Candidates from films with (110) faces with a target band gap

One candidate at a time, the band gap of 10 films with (110) faces is calculated with HSE06 in the unnamed plane-wave code until one comes to 1.19 eV, within 0.20 eV.

From earlier calculations, the mean nearest-neighbour distance values are as follows.

| candidate | crystal structure | film | mean nearest-neighbour distance (Å) |
|---|---|---|---|
| SnO2(110) | Pbcn | 11.0 Å | 2.0076 |
| GaAlSb2(110) | I-42d | 8.7 Å | 2.6499 |
| ZnCN2(110) | I-42d | 9.3 Å | 1.3942 |
| LaTaO4(110) | Cmc2_1 | 7.6 Å | 1.9767 |
| SiO2(110) | rutile | 8.9 Å | 1.7251 |
| IrGeP(110) | Pmn2_1 | 10.1 Å | 2.3197 |
| Mg2V2O7(110) | C2/m | 10.1 Å | 1.7533 |
| Ba4P2O(110) | Cmce | 6.5 Å | 2.7400 |
| MgZnTe2(110) | I-42d | 11.1 Å | 2.6593 |
| MgHgTe2(110) | I-42d | 13.7 Å | 2.7726 |

Among films with (110) faces, a larger mean nearest-neighbour distance mostly goes with a smaller band gap, according to earlier results. The search uses this. For Mg2V2O7(110), the first candidate, the band gap comes out as 4.62 eV. The result exceeds the target. Next is a crystal with a larger mean nearest-neighbour distance, GaAlSb2(110) (2.6499 Å), which gives 1.23 eV. This crystal meets the criterion, so no further candidates are checked.